### Biaxial strain in the (0001) plane as a handle on the strain normal to the plane of Mg6BiAs3 (R-3m)

In this exercise, the biaxial strain in the (0001) plane is varied until the strain normal to the plane of Mg6BiAs3 (R-3m) lies within 0.20 % of 0.83 %. The strain normal to the plane is calculated with PBEsol in VASP. For this exercise, the available settings are limited to -1.5, -0.75, +0.75 and +1.5 %.

We start at +1.5 % and obtain −2.31 %. So far the result is too low, and it is known that a crystal that is stretched in a plane usually gets thinner across it. The search therefore continues with +0.75 % and obtains −1.02 %. A straight line through the last two runs reaches the target at about −0.33 %. The nearest available setting is −0.75 %, which gives 0.92 %. With this, the result is within the tolerance and we stop after three runs.